The aim is to find the biaxial strain in the (0001) plane at which TaSi2Ge2C (P3m1) has a density of 6.265 g/cm³ (tolerance 0.020 g/cm³). Calculations were run with MACE-MPA-0 in MACE 0.3.16. The available settings are limited to -4.5, -3, -1.5 and 0 %.

The first run, at 0 %, gives 6.141 g/cm³. It is known that stretching a crystal usually lowers its density. As the value at this point was too low, -3 % was chosen next and returned 6.376 g/cm³.

The last two runs, joined by a straight line, point to about -1.6 %. Taking the nearest available setting, -1.5 %, gives 6.260 g/cm³. This meets the target within the tolerance, and the search finished after three runs.